## Which biaxial strain in the (11-20) plane gives Nb2AlC (P6_3/mmc) the required density

PBE calculations in VASP 6.6.1 locate the biaxial strain in the (11-20) plane that gives Nb2AlC (P6_3/mmc) a density of 6.533 g/cm³, within 0.010 g/cm³. The available runs cover -3, -2, -1 and 0 % and no settings in between.

The search begins at 0 %, which gives 6.371 g/cm³. The current result is too low, and stretching a crystal usually lowers its density. The search therefore tries -2 % next and obtains 6.537 g/cm³. The result lies within the tolerance, which ends the search after two runs. Between the calculated points, the value reaches exactly 6.533 g/cm³ at roughly -1.95 %.